In this example we ask at which biaxial strain in the (0001) plane the band gap of InCuO2 (R-3m) reaches 0.477 eV, within 0.004 eV. We answer the question with calculations using AM05+U in VASP 6.6.1. The geometry of each crystal was fixed in advance by a relaxation with PBE. Only the settings -2, -1, 0, +1 and +2 % are available for the calculations.

At −1 %, the calculated value is 0.520 eV. This is too high. Since a single run does not tell us in which direction to go, we make a second run at −2 %, which gives 0.536 eV. The last two runs define a straight line, which crosses the target at approximately +1.7 %. At the nearest available setting, +2 %, we obtain 0.448 eV. A linear estimate from the last two runs places the target near +0.7 %. The closest setting we can use is +1 %, and there the result is 0.476 eV. Since this value is close enough to the target of 0.477 eV, the search is complete. It took four runs.